For MnFe2Ni9 (Cmmm), we seek the biaxial strain in the (001) plane that yields a density of 8.61 g/cm³ to within 0.01 g/cm³, by means of MEAM calculations in LAMMPS. No settings other than -0.8, 0, +0.8 and +1.6 % were included in the calculations.

The search begins at +0.8 %, where the value is 8.48 g/cm³. The present value is too low. Because stretching a crystal usually lowers its density, the appropriate next setting is -0.8 %, and this yields 8.61 g/cm³. Agreement with 8.61 g/cm³ is thus achieved within the tolerance, concluding the search after two runs.